Pressure and the mean nearest-neighbour distance of Ca (fcc)

This section determines, by PBE calculations in GPAW, the pressure for which the mean nearest-neighbour distance of Ca (fcc) is 3.6839 Å, within 0.0100 Å. Calculations can be carried out only at the following settings: 0, 1, 2 and 4 GPa.

A first calculation at 0 GPa gives a value of 3.9079 Å. At this stage the result was too high. It is known that pressure usually brings the atoms closer together. Accordingly, the search moved to 1 GPa, where the calculated value was 3.8403 Å. The straight line through the two most recent points crosses the target at about 3.3 GPa. A run at 4 GPa, the nearest available setting, gives 3.6864 Å. With 3.6864 Å at 4 GPa, the target is met after three runs.

A complete list of the runs, in the order in which they were made, is given in the table below.

| pressure (GPa) | mean nearest-neighbour distance (Å) |
|---|---|
| 0 | 3.9079 |
| 1 | 3.8403 |
| 4 | 3.6864 |